The search covers 11 crystals of four elements, looking for one with a volume per atom of 30.6 Å³, within 0.7 Å³. Each candidate is calculated separately with PBEsol in GPAW 26.7.0. We already have the mean atomic mass of each crystal, as listed here.

```
candidate,mean atomic mass (u)
Sr2TaAlTe6 (C2/m),115
Ni3PdSi2Ge2 (Pm),60
Ga4In2SbAs5 (P3m1),84
CaAlAsO (P6_3mc),39
Al3InHg2Te8 (C2),116
Cs2AlInCl6 (Fm-3m),62
V10SiPbB4 (I422),49
CuPb2TeO6 (Fm-3m),70
Nb3AlCuMo3 (R3),82
CdHgTeS (P4/mmm),118
LiMgPdSn (P4/nmm),64
```

The search is guided by earlier results for crystals of four elements, in which a higher mean atomic mass usually came with a larger volume per atom.

Calculated first, Al3InHg2Te8 yields a volume per atom of 32.4 Å³.

Since the result is too high, the search turns to Sr2TaAlTe6, whose mean atomic mass is lower at 115 u. Its result is 30.7 Å³.

That is close enough to the target to end the search, after two runs, with this crystal.